A search among crystals of space group P3m1 for a prescribed longitudinal speed of sound

Among 13 crystals of space group P3m1, we seek one with a longitudinal speed of sound of 4.051 km/s to within 0.100 km/s, calculating the longitudinal speed of sound with SevenNet-0 in SevenNet for one candidate at a time.

The mean atomic mass, already known for every candidate, is listed below.

<table>
<tr><th>candidate</th><th>mean atomic mass (u)</th></tr>
<tr><td>Mg7HgTe2S6</td><td>51.1</td></tr>
<tr><td>KTlSnF6</td><td>52.9</td></tr>
<tr><td>AlCoNi</td><td>48.2</td></tr>
<tr><td>ZrHfSnS6</td><td>64.5</td></tr>
<tr><td>Zn2Be2SeS3</td><td>40.5</td></tr>
<tr><td>ZrHfSnSe6</td><td>95.8</td></tr>
<tr><td>ZrHfSnO6</td><td>53.8</td></tr>
<tr><td>Zn3TeSeS</td><td>72.5</td></tr>
<tr><td>ZnCd2HgSe4</td><td>100.8</td></tr>
<tr><td>Fe2Co5Cu3</td><td>59.7</td></tr>
<tr><td>ZrNb2Mn8Al</td><td>62.0</td></tr>
<tr><td>MgCu3O4</td><td>34.9</td></tr>
<tr><td>Al2PN</td><td>24.7</td></tr>
</table>

Previous results for crystals of space group P3m1 reveal an inverse correlation: those with a higher mean atomic mass mostly exhibit a lower longitudinal speed of sound. This informs the order of evaluation.

1. Zn2Be2SeS3 is calculated first and gives 5.557 km/s.
2. With the value too high, a higher mean atomic mass is sought, and ZrHfSnS6 (64.5 u) is selected. It returns 4.814 km/s.
3. From a linear estimate through the last two points, the target should lie at a mean atomic mass of approximately 89.1 u. We therefore calculate ZrHfSnSe6 (95.8 u), the nearest remaining candidate, obtaining 3.565 km/s.
4. With the value too low, a lower mean atomic mass is sought, and Zn3TeSeS (72.5 u) is selected. It returns 4.054 km/s.

As this matches the target within the tolerance, the crystal sought has been found and the search terminates.